The candidates are 14 crystals of space group I-4m2, and the target is a maximum zone-centre phonon frequency without LO shift of 429.12 cm⁻¹, within 20.00 cm⁻¹. Calculations with PBEsol in Quantum ESPRESSO treat them one at a time.

For each candidate, the volume per atom is known from earlier calculations and appears in the following table.

```
candidate,volume per atom (Å³)
Al2GaAs3,22.8
Al3As2P,22.0
Hg3Te2Se,32.8
Sc2AlN3,12.9
AlIn2As3,26.3
Al2BP3,17.2
Mg2CdS3,23.3
Al2InAs2N,19.0
BeCd2Te2Se,28.0
Ti2CO2,12.6
Al2CuAsSe2,21.8
In2BSb2P,25.5
Al2GaAsN2,14.1
Zn3SeS2,20.2
```

Within crystals of space group I-4m2, those with a larger volume per atom have mostly shown a lower maximum zone-centre phonon frequency without LO shift in earlier results, and the selection follows this rule.

First, Al2GaAsN2 is calculated, giving a maximum zone-centre phonon frequency without LO shift of 589.10 cm⁻¹.

A value that is too high calls for a larger volume per atom, so Al2InAs2N, whose volume per atom is 19.0 Å³, is calculated next, giving 432.70 cm⁻¹.

This crystal is the one sought, which ends the search after two runs.